We look for the strain along a shortest lattice vector under uniaxial stress at which B2PN (single layer) has a band gap of 0.86 eV, within 0.02 eV. The runs use GFN1-xTB in tblite. Calculations exist for -1.6, -0.8, 0, +0.8 and +1.6 % and for no other settings.

At 0 %, the first run gives 1.08 eV. The value is too high, but the direction is not yet known. A second run at +0.8 % gives 1.18 eV.

From the last two runs, a straight line hits the target at roughly −1.76 %. At −1.6 %, the closest setting, the result is 0.85 eV. The result meets the tolerance. We stop here.